Among 10 crystals with the cubic perovskite structure that contain oxygen, the one with a Debye temperature of 586 K, within 10 K, was sought by calculating one candidate after another with MACE-MPA-0 in MACE.

Known from earlier work, the volume per atom of each candidate appears in the table below.

| candidate | volume per atom (Å³) |
|---|---|
| BaSiO3 | 11.359 |
| HfSnO3 | 14.214 |
| AlRuO3 | 9.794 |
| PbTiO3 | 12.562 |
| ZrGeO3 | 14.349 |
| CaTiO3 | 11.761 |
| CaNbO3 | 13.170 |
| BaTaO3 | 14.131 |
| CaGeO3 | 10.862 |
| TiBiO3 | 12.460 |

Since earlier results for crystals with the cubic perovskite structure that contain oxygen mostly pair a larger volume per atom with a lower Debye temperature, candidates were chosen with this in mind.

The first candidate is TiBiO3, whose Debye temperature comes out as 404 K.

As the result falls short of the target, CaGeO3, with a smaller volume per atom of 10.862 Å³, is calculated next and gives 722 K.

A linear estimate based on the last two results suggests a volume per atom of about 11.545 Å³. The nearest remaining candidate is BaSiO3, at 11.359 Å³, with a result of 592 K.

That matches 586 K within the tolerance, so this crystal is the one being looked for.